**Which of the crystals that contain magnesium meets a target band gap**

The aim is to find, among 11 crystals that contain magnesium, one with a band gap of 4.9 eV, give or take 0.2 eV. Candidates are calculated one by one with HSE06 in the unnamed code. The geometries come from an earlier relaxation with r2SCAN.

Already known for all candidates is the mean atomic mass, listed below.

```
candidate          mean atomic mass (u)
MgPt2W (P4/mmm)                     150
MgCdSi2P4 (I-4)                      40
Mg2SeS (I-42d)                       40
SrMgO2 (Pnma)                        36
MgTe (rock salt)                     76
SrMg2O3 (Immm)                       31
BaMgAgGe2 (I-4m2)                    83
Mg2Ge2Sb3P (C2)                      74
La2MgSiO6 (R-3)                      43
Mg2TaPt3 (P4/mmm)                   136
MgGa2SiN4 (I-42m)                    31
```

Among crystals that contain magnesium, a higher mean atomic mass has mostly gone with a smaller band gap in earlier results. That is used here to pick candidates.

The first candidate is BaMgAgGe2, with a band gap of 0.0 eV. That is too low, so a crystal with a lower mean atomic mass is next: SrMg2O3, whose mean atomic mass is 31 u. It gives 5.0 eV. That is a match, which ends the search after two runs.